### Screening of crystals of space group I4/mmm for a target volume per atom

Calculations with SevenNet-0 in SevenNet are used to find, among 14 crystals of space group I4/mmm, one with a volume per atom of 12.67 Å³ within 0.40 Å³. Each calculation treats a single candidate.

The mean atomic mass of each candidate is already known and is listed in the following table.

```
candidate   mean atomic mass (u)
Co2NiSi6                      38
ScAl2InAs4                    64
Ti2Ta2PN3                     66
CaSc2CO2                      29
CsAgO                         86
LaNi2P2                       64
Sr4Hf3O10                     62
CoCu2                         62
Zr4HfC2N3                     61
MgZn2O3                       34
ScCo2Si2                      44
Zr2NbN3                       53
TlCu2Se2                      98
Bi2TeO2                      116
```

Earlier results for crystals of space group I4/mmm show that those with a higher mean atomic mass mostly have a larger volume per atom. This guides the choice of the next candidate.

The search begins with MgZn2O3. Its volume per atom is 10.01 Å³. The result falls short of the target. The next candidate is therefore ScCo2Si2, whose mean atomic mass is higher at 44 u. Its result is 13.70 Å³. A straight line through the last two results places the target at a mean atomic mass of about 41 u. Of the remaining candidates, Co2NiSi6 comes nearest (38 u), and it gives 12.99 Å³. With this result the search among the crystals is complete, after three runs.